### What biaxial strain in the (100) plane gives Sn4TeSeS2 (C2/m) the mean nearest-neighbour distance we are after

The aim was a mean nearest-neighbour distance of 2.9766 Å for Sn4TeSeS2 (C2/m), within 0.0010 Å, by adjusting the biaxial strain in the (100) plane. All runs were optB88-vdW calculations in VASP. We can run at -0.5, 0, +0.5 and +1 %, but not at anything in between or beyond those.

Starting at 0 %, I obtained 2.9667 Å. Because stretching a crystal usually moves its atoms apart, a value that is too low tells you which side of the range to search. I therefore went to +1 % and got 2.9861 Å.

Drawing a straight line through the last two results gives about +0.51 % for the target. The closest setting I could use was +0.5 %, and there the result was 2.9764 Å. That falls within the tolerance, so no further runs were needed.